### Screening crystals of space group Fm-3m for a chosen shear modulus

The task is to find which of 9 crystals of space group Fm-3m reaches a shear modulus of 40.0 GPa ±4.0 GPa. Candidates are run one by one with LDA in GPAW 26.7.0. Previous calculations provide the mean nearest-neighbour distance for each candidate, listed below.

```
candidate  mean nearest-neighbour distance (Å)
Rb2TeCl6                                  2.73
Cs2TeCl6                                  2.75
NbAlPb2O6                                 2.08
Ca2NbAlO6                                 2.03
K2TeCl6                                   2.72
Ba2ZrTiO6                                 2.15
Ba2TaSbO6                                 2.20
AlCu3                                     2.47
Li6MgCl8                                  2.48
```

For crystals of space group Fm-3m, previous calculations show mean nearest-neighbour distance and shear modulus mostly moving in opposite directions: a larger mean nearest-neighbour distance, a lower shear modulus. The choice follows from that.

First up: Rb2TeCl6, giving 10.4 GPa.

Too low. A smaller mean nearest-neighbour distance should help, so the next candidate is Li6MgCl8, with a mean nearest-neighbour distance of 2.48 Å. It gives 23.7 GPa.

Joining the last two results by a straight line, the target falls at a mean nearest-neighbour distance of about 2.17 Å. Next is Ba2ZrTiO6, at 2.15 Å: 113.3 GPa.

By a linear estimate the target needs a mean nearest-neighbour distance of about 2.42 Å. I ran AlCu3 (2.47 Å), the nearest remaining, and got 40.1 GPa.

That is the one, so no further candidates need to be checked.